From a set of 11 crystals of space group P4/mmm, a crystal with a mean nearest-neighbour distance of 2.63 Å, within 0.02 Å, is to be found. For this, r2SCAN calculations in the unnamed plane-wave code are carried out on one candidate after another.

The following table lists the candidates with their previously known mean atomic mass.

```
candidate   mean atomic mass (u)
CoNiPt2                    126.9
Sr2CaHf3O9                  59.7
Al3Ni2Ru                    49.9
Mn2NiPd                     68.7
TaW2Mo                     161.1
Al4RhRu3                    64.3
Zr4CN3                      52.4
TiNb2Ru3                    89.5
In2Rh                      110.8
PtSiGe                      98.6
KScTi2O6                    27.6
```

The choice of the next candidate is guided by earlier results for crystals of space group P4/mmm, in which a higher mean atomic mass is mostly accompanied by a larger mean nearest-neighbour distance.

1. The first calculation concerns Sr2CaHf3O9. Its mean nearest-neighbour distance comes out at 2.22 Å.
2. To bring the result up, a candidate with a higher mean atomic mass is needed. The next calculation is for CoNiPt2, with a mean atomic mass of 126.9 u, and gives 2.64 Å.

This lies within the tolerance, and the crystal is accordingly the one being looked for.